The question is which pressure brings the mean nearest-neighbour distance of AlGaIn2S6 (P-6m2) to 2.441 Å, within 0.001 Å. Calculations with PET-MAD-S 1.6 in UPET 0.3.1 answer it. Runs are available only at 0, 0.5, 1 and 1.5 GPa.

First run, at 0 GPa: 2.446 Å. Current result: too high. Because pressure usually brings the atoms closer together, the search moves to 0.5 GPa. Result: 2.441 Å. This meets the target of 2.441 Å within tolerance, so no further runs are needed.